# Setting the lattice parameter c of K2SrH2Br2 (P4/mmm) by varying the pressure

For K2SrH2Br2 (P4/mmm), the pressure giving a lattice parameter c of 9.4055 Å (within 0.0600 Å) is determined by a series of PET-OMat-S+D3(BJ) runs in UPET 0.3.1. No settings other than 0, 2, 4 and 8 GPa were considered in the runs.

The search is started at 0 GPa, which gives 9.9945 Å.

The result is too high, and pressure usually shortens the lattice parameters. The next setting is therefore 4 GPa, for which 9.1468 Å is obtained.

A straight line through the last two runs reaches the target at about 2.8 GPa. The nearest available setting, 2 GPa, gives 9.4084 Å.

The target of 9.4055 Å is met at 2 GPa, with 9.4084 Å, after three runs.